### Which of the crystals that contain phosphorus has the wanted density of states near the Fermi level

We look among 13 crystals that contain phosphorus for one with a density of states near the Fermi level of 0.291 states/eV per atom, within 0.030 states/eV per atom. The density of states near the Fermi level is calculated with LDA in FLEUR, one candidate after another. The geometries entering these calculations come from an earlier relaxation with rev-vdW-DF2. Before the search begins, the mean atomic mass is known for all candidates. The values are listed below.

| candidate | structure | mean atomic mass (u) |
|---|---|---|
| B2PN | P-3m1 | 17 |
| FeBPN | P-6m2 | 28 |
| RuBPN | P-6m2 | 39 |
| AlBP2 | C2/m | 25 |
| AlBPN | P3m1 | 21 |
| NbPF | P-6m2 | 48 |
| Mn2BiP2 | P6_3/mmc | 76 |
| WMoP2Br2 | P-6m2 | 84 |
| Cr2PIBr2 | Pmm2 | 70 |
| CrPCl | P-6m2 | 39 |
| Sb4PI | P4mm | 107 |
| AlP | P-6m2 | 29 |
| Mn2SbP2 | P6_3/mmc | 59 |

We know from earlier results that, within crystals that contain phosphorus, a higher mean atomic mass usually comes with a higher density of states near the Fermi level, and we let this guide the choice.

The search opens with Sb4PI, which gives 0.493 states/eV per atom. Too high. Following the rule of thumb, we move to a lower mean atomic mass and calculate WMoP2Br2 (84 u), which gives 0.960 states/eV per atom. Contrary to the rule of thumb, WMoP2Br2 takes us further from the target. The mean atomic mass evidently does not decide the matter alone, and we continue. To bring the value down, the next candidate is B2PN, with a lower mean atomic mass, namely 17 u. Its result is 0.287 states/eV per atom. This crystal therefore meets the target of 0.291 states/eV per atom within the tolerance, and the search ends after three runs.